Shear strain between [0001] and [11-20] required for a given band gap in Se (P3_121)

The aim is the shear strain between [0001] and [11-20] giving Se (P3_121) a band gap of 0.949 eV, within 0.008 eV, found by HSE06@PBE calculations in GPAW. Structures had previously been relaxed with PBE+D3(BJ). Values exist only at 0, +1.2, +2.4 and +3.6 %, with no intermediate settings.

A first calculation at 0 % yields 0.995 eV. Since the result at the extreme setting was already too high, the search continues on the one remaining side with +1.2 %, which gives 0.967 eV.

By a straight line through the two latest runs, the target lies at about +2.0 %, so +2.4 % is next, giving 0.928 eV. No available setting reaches the target of 0.949 eV. The neighbouring settings +1.2 % and +2.4 % give results on either side of it, but neither lies within the tolerance. The closest is +1.2 %, with 0.967 eV, and a straight line between the two results reaches the target at about +1.8 %.